### A crystal with a chosen density among crystals of space group R3m that contain sulfur

For 9 crystals of space group R3m that contain sulfur I look for a density of 6.898 g/cm³, allowing 0.100 g/cm³. The density is calculated in VASP 6.6.1 with PBEsol, one candidate after another. The mean atomic mass of each candidate is already known and is listed below.

<table>
<tr><th>candidate</th><th>mean atomic mass (u)</th></tr>
<tr><td>Cd4HgSe2S3</td><td>90.4</td></tr>
<tr><td>Hf4TeS7</td><td>88.8</td></tr>
<tr><td>LiAlS2</td><td>24.5</td></tr>
<tr><td>LiMoSO</td><td>37.7</td></tr>
<tr><td>Zn3Be2Se2S3</td><td>46.8</td></tr>
<tr><td>Mg2TeS</td><td>52.1</td></tr>
<tr><td>CdHg3S4</td><td>105.3</td></tr>
<tr><td>Zn3Cd5Se7S</td><td>83.9</td></tr>
<tr><td>MgCu3HgS5</td><td>57.6</td></tr>
</table>

Earlier results for crystals of space group R3m that contain sulfur show that those with a higher mean atomic mass mostly have a higher density, and I use this to guide the choice.

For Zn3Cd5Se7S, the first candidate, the result is 5.455 g/cm³. That is too low, so I turn to a crystal with a higher mean atomic mass: CdHg3S4, whose mean atomic mass is 105.3 u. It gives 6.899 g/cm³. This crystal fits 6.898 g/cm³, and it ends the search after two runs.